Selecting a crystal by density from among crystals of two elements

Target: a density of 3.3 g/cm³, within 0.3 g/cm³, among 11 crystals of two elements. Candidates are calculated sequentially with PBE in VASP 6.6.1. Below, the candidates are listed together with their mean atomic mass, which is known beforehand.

| candidate | structure | mean atomic mass (u) |
|---|---|---|
| BaCr | CsCl type | 94.66 |
| RuSi6 | Fm-3m | 38.51 |
| PtTe | R-3m | 161.34 |
| Zr4Ag | F-43m | 94.55 |
| Zr2Si | P6/mmm | 70.18 |
| Ti3Al | R-3m | 42.65 |
| Si4C | P-3m1 | 24.87 |
| InSb3 | P4/mmm | 120.03 |
| Nb3B5 | Im-3m | 41.60 |
| EuBe4 | Pm-3m | 37.60 |
| W3Ge | Cu3Au type | 156.04 |

Among crystals of two elements, a higher mean atomic mass has mostly gone with a higher density in earlier results. The search uses this to decide which candidate to try. For the first candidate, EuBe4, the result is 4.5 g/cm³. Too high. The next choice is Si4C, whose mean atomic mass of 24.87 u is lower, and it yields 3.3 g/cm³. With this result inside the tolerance, the crystal sought has been found.